Reaching a target band gap in K2S (antifluorite) by adjusting the pressure

At what pressure does the band gap of K2S (antifluorite) come to 2.82 eV, within 0.03 eV? Calculations with PBEsol in VASP answer this. The available settings are limited to 0, 2, 4, 6 and 8 GPa.

Our first try is at 0 GPa, which gives 2.34 eV. The value from the first run, made at one end of the range of settings, is too low. The remaining candidates all lie on one side of it. Taking 2 GPa next, we get 2.54 eV. A straight line through the last two runs reaches the target at about 4.8 GPa. The nearest setting available is 4 GPa, which gives 2.69 eV. A linear estimate from the last two runs points to about 5.7 GPa. The nearest setting we can use is 6 GPa, and it gives 2.81 eV. This is close enough to the target, and no further runs are needed.